## Pressure as a control on the volume per atom of KBiO2 (R-3m)

The question here concerns KBiO2 (R-3m): for what pressure is its volume per atom equal to 16.579 Å³, within 0.100 Å³? I address it with PBEsol, as implemented in CP2K. Calculations are available only at the following settings: 0, 5, 10 and 15 GPa.

I started the search at 0 GPa, where the value comes out as 17.594 Å³. The search has so far produced a value that is too high. As pressure lowers the volume per atom, the setting to try next is 5 GPa. Its result is 16.545 Å³. This lies within the tolerance of the target, so I end the search here, after two runs.